**Finding the pressure at which GaInAsP (Pmm2) reaches a target mean nearest-neighbour distance**

The task is to find the pressure at which GaInAsP (Pmm2) has a mean nearest-neighbour distance of 2.4262 Å, to within 0.0010 Å. Calculations with PBEsol, performed in VASP, provide the answer. The setup permits calculations at 0, 0.5, 1 and 2 GPa, and no other values can be chosen.

A first calculation is made at 0 GPa. The result is 2.4496 Å. The value obtained so far is too high. Since pressure usually brings the atoms closer together, the next run uses 0.5 GPa, which gives 2.4434 Å. The last two runs suggest, by a linear estimate, a setting of about 1.89 GPa. The closest one available is 2 GPa, and it yields 2.4262 Å. The result falls within the tolerance, and the search stops after three runs.